# Finding the biaxial strain in the (001) plane that gives Hf2Sn2SeS7 (Cm) a wanted strain normal to the plane

Here we search for the biaxial strain in the (001) plane that gives Hf2Sn2SeS7 (Cm) a strain normal to the plane of −0.9 %, within 0.1 %, using PBEsol in VASP 6.6.1. Only the settings -2, -1, +1 and +2 % are available for runs.

The search begins at +1 %, which gives −0.4 %. The current value is too high. Since a crystal that is stretched in a plane usually gets thinner across it, we choose +2 %, and the result is −0.9 %. That is close enough to −0.9 %, so we stop.